### Crystals that contain silicon selected by mean nearest-neighbour distance

This section identifies which of 8 crystals that contain silicon has a mean nearest-neighbour distance of 2.328 Å, within 0.010 Å. The mean nearest-neighbour distance is calculated for one candidate at a time with PET-OMat-S in UPET.

The following table gives the known mean atomic mass of every candidate.

| candidate | structure | mean atomic mass (u) |
|---|---|---|
| Si4GeSn | P3m1 | 50.61 |
| Pt8Si3Ge | I4/mmm | 143.13 |
| ZrHfSi2Ge2 | F222 | 78.52 |
| CuAu3Pd2Si3Sb | Pm | 107.33 |
| InFe2Co4Si | R-3m | 61.29 |
| MgIn2Si2 | P4mm | 62.02 |
| DyCoSi | Pnma | 83.17 |
| Co3PdSi8 | Pmmm | 42.32 |

The choice of candidates rests on a trend seen in earlier results for crystals that contain silicon, where a higher mean atomic mass mostly comes with a larger mean nearest-neighbour distance. CuAu3Pd2Si3Sb is taken first and gives 2.565 Å. Since the result is too high, Si4GeSn is chosen next for its lower mean atomic mass (50.61 u). Its calculation yields 2.406 Å. As the result exceeds the target, the next candidate has a lower mean atomic mass. This is Co3PdSi8, at 42.32 u, which gives 2.334 Å. This crystal is therefore the one sought, and the search ends.